We look for the biaxial strain in the (001) plane at which Hf2NiPtGe2 (P-4m2) has a density of 11.74 g/cm³. A deviation of up to 0.02 g/cm³ is accepted. The calculations use PBEsol in SIESTA. Calculations are available only at -1, 0, +1 and +2 %.

A first calculation at 0 % yields 11.84 g/cm³.

At this point the value is too high. The relevant fact is that stretching a crystal usually lowers its density. This points to +1 % as the next setting. The run gives 11.73 g/cm³.

That meets the target of 11.74 g/cm³. No further runs are needed.